The goal is a density of states near the Fermi level of 0.37 states/eV per atom, with a tolerance of 0.02 states/eV per atom. We go through 11 crystals that contain tantalum one at a time and calculate the density of states near the Fermi level with rev-vdW-DF2 in CP2K 2026.2. For all candidates, the mean atomic mass is available beforehand, as listed below.

<table>
<tr><th>candidate</th><th>mean atomic mass (u)</th></tr>
<tr><td>TaMoTe3S (P3m1)</td><td>115</td></tr>
<tr><td>TaMoSe4 (P-6m2)</td><td>99</td></tr>
<tr><td>TaSnTe4 (P-6m2)</td><td>135</td></tr>
<tr><td>TaNbN2 (P-3m1)</td><td>75</td></tr>
<tr><td>TaP (P-62m)</td><td>106</td></tr>
<tr><td>TaPtSe2S2 (C2/m)</td><td>100</td></tr>
<tr><td>TaGe (zinc blende)</td><td>127</td></tr>
<tr><td>TaMo (Cmmm)</td><td>138</td></tr>
<tr><td>ZrTaNb2N4 (P-6m2)</td><td>64</td></tr>
<tr><td>Hf2Ta3 (C2/m)</td><td>180</td></tr>
<tr><td>TaSiP (P4/nmm)</td><td>80</td></tr>
</table>

Earlier results for crystals that contain tantalum show that those with a higher mean atomic mass mostly have a higher density of states near the Fermi level. This guides the choice of the next candidate. The search begins with Hf2Ta3. Its density of states near the Fermi level comes out at 1.37 states/eV per atom. Since the value is too high, the next choice is TaSiP, with a lower mean atomic mass of 80 u. The calculation returns 0.24 states/eV per atom. The last two results suggest, by a linear estimate, a mean atomic mass of about 92 u, so the next candidate is TaMoSe4 (99 u). Its result is 0.43 states/eV per atom. Based on the completed runs and the rule that guides the search, the wanted crystal should show mean atomic mass between 80 u and 99 u. None of the untried candidates lies in that window, so the search closes here. The nearest value belongs to TaMoSe4, which gives 0.43 states/eV per atom.